Calculations with PBE in VASP 6.6.1 are used to determine the biaxial strain in the (0001) plane at which the mean nearest-neighbour distance of Y3Sc2Al2N7 (R3m) equals 2.247 Å, within 0.001 Å. Runs can be performed at -1.5, -1, -0.5 and 0 %, and at no other setting.

The first run, at -0.5 %, gives 2.259 Å. It is known that stretching a crystal usually moves its atoms apart. As the value was too high, the search moved to -1 %, and the result was 2.253 Å. Linear estimation from the last two runs places the target near -1.50 %. The closest available setting, -1.5 %, gives 2.247 Å. This meets the target within the tolerance. In total, three runs were needed.